Candidates among sheets that contain zinc with a prescribed ionisation energy

We sought, among 13 sheets that contain zinc, one with an ionisation energy of 7.0 eV, within 0.1 eV. The ionisation energy was calculated for one candidate at a time, using PBE+D3(BJ) in VASP 6.6.1.

As a starting point, the following table gives the band gap of each candidate from earlier calculations.

\begin{tabular}{lrr}
\hline
candidate & form & band gap (eV) \\
\hline
ZnCdBr4 & single layer & 3.3 \\
Mg2ZnCl6 & single layer & 5.1 \\
ZnPS3 & 2 layers & 2.2 \\
ZnCdCl4 & 3 layers & 3.8 \\
ZnPTe3 & 2 layers & 0.4 \\
ZnSnBr6 & 2 layers & 1.9 \\
ZnGa2S4 & single layer & 1.3 \\
ZnWO4 & single layer & 3.6 \\
ZnCdP2S6 & 2 layers & 2.1 \\
ZnCd2Cl6 & 2 layers & 3.8 \\
MgZnI4 & single layer & 2.1 \\
Ta2ZnS4 & single layer & 0.2 \\
ZnSe & 2 layers & 2.0 \\
\hline
\end{tabular}

For sheets that contain zinc, earlier results indicate that the ionisation energy is mostly higher where the band gap is larger. This served as a guide in the search. The first candidate, ZnWO4, gives an ionisation energy of 7.6 eV. Being too high, the value calls for a smaller band gap. For ZnCdBr4, with 3.3 eV, the result is 7.1 eV. The search among crystals stopped here, with the sought crystal identified after two runs.